Searching crystals that contain niobium for a wanted mean nearest-neighbour distance

I am looking for a crystal among 11 crystals that contain niobium whose mean nearest-neighbour distance is 2.61 Å, within 0.02 Å. Each candidate is calculated in turn with optB88-vdW in VASP. Each candidate's mean atomic mass is already available and appears in the table below.

```
candidate    structure  mean atomic mass (u)
NbRh            P4/mmm                  97.9
NbV2C             Cmcm                  51.7
NbP             I4_1md                  61.9
NbZn2      cubic Laves                  74.6
NbVN2            P-6m2                  43.0
NbMoN2        P6_3/mmc                  54.2
NbSbCl            P3m1                  83.4
ZrNb5N6           Cmmm                  53.3
Nb2CN             P3m1                  53.0
TiNbRu2        Heusler                  85.7
NbSi              Cmmm                  60.5
```

Earlier results for crystals that contain niobium show that those with a higher mean atomic mass mostly have a larger mean nearest-neighbour distance. This guides the choice of the next candidate.

I start with NbVN2, which gives 2.14 Å. Too low, so I pick NbZn2, whose mean atomic mass is higher at 74.6 u. Its result is 2.66 Å. Since the value is too high, a lower mean atomic mass is needed. NbSi has 60.5 u and gives 2.61 Å. With this, the crystal that meets the target of 2.61 Å is found, and the search ends.